For BaSnO3 (R-3), the task is to tune the pressure until the density is 7.190 g/cm³, within 0.060 g/cm³. Each setting is calculated with PBEsol in Quantum ESPRESSO. We can run the calculation at 0, 5, 10, 15 and 20 GPa, but not at settings between these values.

At 0 GPa, the starting point, the result is 6.272 g/cm³. Our current value was too low. Physics helps here: pressure raises the density. That fixes the side of the next setting, 10 GPa, and the run there gave 6.888 g/cm³.

A linear estimate from the two most recent runs gives about 14.9 GPa. The nearest available setting is 15 GPa, which yields 7.202 g/cm³. That result falls inside the tolerance, and the search ends after three runs.